Here the biaxial strain in the (11-20) plane is varied until the mean nearest-neighbour distance of ZnS (P6_3mc) comes to 2.3456 Å, allowing 0.0020 Å either way. Each run is a Stillinger-Weber calculation in LAMMPS 22 Jul 2025. Runs can be set up at -2.4, -1.2, 0, +1.2 and +2.4 %, but not at any setting other than these.

At -2.4 % the result is 2.3149 Å. So far the result is too low, and because stretching a crystal usually moves its atoms apart, the search moves to -1.2 %. That run gives 2.3276 Å. A linear estimate based on the last two runs suggests +0.5 %. The closest setting is 0 %, and the calculation there gives 2.3403 Å.

The result moved toward the target but did not reach it. A run further along, at +2.4 %, gives 2.3527 Å. Drawing a straight line through the last two points puts the target near +1.0 %. I used +1.2 %, the closest available setting, and got 2.3450 Å. That falls within the tolerance around the target, which ends the search.

The full list of runs, in the order they were carried out, is below.

\begin{tabular}{lr}
\hline
strain (\%) & mean nearest-neighbour distance (Å) \\
\hline
-2.4 & 2.3149 \\
-1.2 & 2.3276 \\
0 & 2.3403 \\
2.4 & 2.3527 \\
1.2 & 2.3450 \\
\hline
\end{tabular}